### Finding a match in effective electron mass among crystals of space group Pmm2

I wanted one of 14 crystals of space group Pmm2 with an effective electron mass of 0.56 mₑ, within 0.02 mₑ. The candidates were calculated one by one with PBE in SIESTA.

These are the minimum direct gap values from earlier calculations, one per candidate:

| candidate | minimum direct gap (eV) |
|---|---|
| ZrHf2SiO8 | 1.6 |
| Ba2Ti2SO5 | 1.7 |
| LiAgGeO3 | 1.0 |
| BaZr2SnO6 | 3.0 |
| Ga3AlAs4 | 0.6 |
| MgCdSnO3 | 1.1 |
| RbYSeO | 0.8 |
| Ba3HfTi2O9 | 2.6 |
| ZrHf2TiO8 | 2.3 |
| TaNb3N4 | 0.6 |
| Sr2ScTaO6 | 1.6 |
| ZrHf2SnO8 | 2.3 |
| CsYSO | 1.5 |
| KLaHf2O6 | 3.7 |

What helps here is that, in earlier results for crystals of space group Pmm2, a larger minimum direct gap has mostly come with a larger effective electron mass. So the minimum direct gap can guide which one to check.

First up: ZrHf2TiO8, with an effective electron mass of 1.27 mₑ. That's too high, so next is a crystal with a smaller minimum direct gap: Ga3AlAs4, at 0.6 eV. It gives 0.04 mₑ. The value falls short, so the search moves to a larger minimum direct gap. Ba2Ti2SO5, with 1.7 eV, comes out at 0.57 mₑ. It's within the tolerance, so this is the one. Total: three runs.